I wanted to know at which pressure the volume per atom of Na2Te (antifluorite) reaches 30.575 Å³, within 0.300 Å³. I answered this with calculations using PW91 in GPAW 26.7.0. Only the settings 0, 1.5, 3, 4.5 and 6 GPa are open to calculation here.

A first calculation at 3 GPa gives 29.058 Å³. So far the value is too low. Since pressure lowers the volume per atom, I moved to 0 GPa, which gives 32.780 Å³. Drawing a straight line through the last two points puts the target at about 1.8 GPa. At 1.5 GPa, the closest available setting, the result is 30.645 Å³. That result lies close enough to the target of 30.575 Å³, and the search stops after three runs.